We search 12 crystals that contain tin for a minimum direct gap of 3.934 eV, within 0.090 eV. The calculations use PBE in SIESTA 5.4.2. One candidate is done at a time. From earlier calculations, the formation energy is known for every candidate. It is listed below.

| candidate | structure | formation energy (eV/atom) |
|---|---|---|
| HfSnPb2O6 | I4/m | -1.975 |
| SrAl2SnO6 | P-3m1 | -2.457 |
| TiMn2SnO6 | R3 | -2.004 |
| Ca2HfSnO6 | I4/m | -2.791 |
| Ge4SnTe4S | R3m | -0.183 |
| Sn2CN4 | Pm | 0.671 |
| Ti2SnPbO6 | P4/mmm | -2.407 |
| SiGeSn2O8 | Cmmm | -1.659 |
| Cs4TiSnI12 | R-3m | -1.376 |
| Cs4HfSnI12 | R-3m | -1.434 |
| Zn4SiSnO8 | P2/m | -1.764 |
| SrGaSnH | P3m1 | -0.520 |

In crystals that contain tin, the minimum direct gap is mostly smaller where the formation energy is higher. Earlier results show this, and we use it to choose. Start with Zn4SiSnO8. Result: 1.650 eV. Since the result is too low, the next candidate has a lower formation energy. This is Ca2HfSnO6, with -2.791 eV/atom. Its result: 3.901 eV. The result is within the tolerance. The search ends with this crystal.